Using MACE-MPA-0 in MACE, we calculate the Young's modulus of 10 crystals of space group R-3m one at a time until one comes to 109.3 GPa, within 7.0 GPa.

The following table collects the mean nearest-neighbour distance of the candidates, as found in earlier calculations.

| candidate | mean nearest-neighbour distance (Å) |
|---|---|
| Co3Pd | 2.50 |
| ZrCr4N5 | 2.09 |
| HoScSb2 | 2.99 |
| TiNbAl3Co3 | 2.64 |
| K4TeSe | 3.39 |
| KLuTe2 | 3.17 |
| MgGa2N2 | 2.08 |
| GeSnS2 | 2.79 |
| CoNi2RuSi8 | 2.35 |
| MgGa2P2 | 2.49 |

We choose with a rule drawn from earlier results for crystals of space group R-3m: a larger mean nearest-neighbour distance mostly means a lower Young's modulus. We start with KLuTe2, whose Young's modulus comes out as 41.2 GPa. Too low. The next candidate, GeSnS2, has a smaller mean nearest-neighbour distance (2.79 Å) and gives 68.4 GPa. Fitting a straight line to the last two results gives a mean nearest-neighbour distance of about 2.22 Å for the target. The best match left is CoNi2RuSi8, with 2.35 Å, and it gives 108.9 GPa. That matches 109.3 GPa within the tolerance, so this crystal is the one sought, found after three runs.